# The volume per atom of ZrFe2 (cubic Laves) as a function of biaxial strain in the (001) plane

The task is to find the biaxial strain in the (001) plane at which ZrFe2 (cubic Laves) has a volume per atom of 13.636 Å³, to within 0.010 Å³. The calculations use PBEsol in VASP 6.6.1. Only the settings -1.5, -1, -0.5 and 0 % are available for runs.

The first run, at -0.5 %, gives 13.732 Å³.
The value so far is too high. Since stretching a crystal usually gives it more volume, the next run uses -1.5 %. It gives 13.601 Å³.
The linear estimate from the last two runs is about -1.23 %. We use the closest setting, -1 %, and get 13.667 Å³.
Both neighbouring settings, -1.5 % and -1 %, miss the tolerance, although the target of 13.636 Å³ lies between their results. The search therefore reports -1 % as the closest, with 13.667 Å³. Interpolating linearly between the two results gives an estimate of about -1.23 %.